This search aims to identify, among 9 films that contain palladium, one whose surface energy equals 1.08 J/m² within 0.04 J/m². The surface energy of each candidate is computed individually with EAM in LAMMPS. The table below lists the mean nearest-neighbour distance of each candidate, as obtained in earlier calculations.

```
candidate,crystal structure,film,mean nearest-neighbour distance (Å)
Ag2Pd(100),C2/m,4.6 Å,2.7144
Au2Pd(001),I4/mmm,5.9 Å,2.7549
AuPd(110),CsCl type,9.1 Å,2.6857
TaPd8(100),I4/mmm,12.4 Å,2.7233
CoNiPdPt(110),P4mm,7.5 Å,2.5681
Fe2PdPt(110),Pmmm,4.3 Å,2.5213
FeNi2Pd2Pt(100),C2,6.5 Å,2.5514
Cu3Pd2(10-11),R-3m,4.7 Å,2.4729
Au3Pd2(100),C2/m,8.1 Å,2.7266
```

For films that contain palladium, the surface energy is mostly lower where the mean nearest-neighbour distance is larger, according to earlier results. This relation informs the selection.

For CoNiPdPt(110), the first candidate, the result is 2.11 J/m².

The result lies above the target. Moving to a larger mean nearest-neighbour distance, the next candidate is Au2Pd(001) (2.7549 Å), which gives 1.10 J/m².

With this result inside the tolerance, the search identifies this crystal as the one sought.